Problem: at which biaxial strain in the (110) plane does the mean nearest-neighbour distance of GaAs (zinc blende) reach 2.472 Å, within 0.002 Å? We answer this with calculations using PET-MAD-S 1.6 in UPET. Runs are possible only at the settings -1.2, 0, +1.2 and +2.4 %.

Start with a run at 0 %. This gives 2.457 Å. We have a value that is too low. It is known that stretching a crystal usually moves its atoms apart. That points the search toward +2.4 %. With +2.4 % we obtain 2.471 Å. The tolerance is met. The search took two runs.